Finding the biaxial strain in its plane at which WMoSe4 (single layer) reaches a target electron affinity

Using GPAW 26.7.0 with HSE06@PBE, we search for the biaxial strain in its plane that gives WMoSe4 (single layer) an electron affinity of 3.836 eV, accepting any result within 0.030 eV of this value. Before these calculations, the crystal structures had been relaxed with LDA. Only the settings 0, +1.5, +3 and +4.5 % are admissible in the runs, which means that the search proceeds over these values alone.

Starting at 0 %, we obtain 3.253 eV. With the first run placed at the outermost setting and its result below the target, every remaining candidate lies on one side. The next step is +3 %, and it gives 3.619 eV.

A straight line through the last two runs reaches the target at about +4.8 %. The nearest available setting is +4.5 %, and there the calculation gives 3.849 eV. This lies within the tolerance around the target of 3.836 eV, so the search ends here after three runs.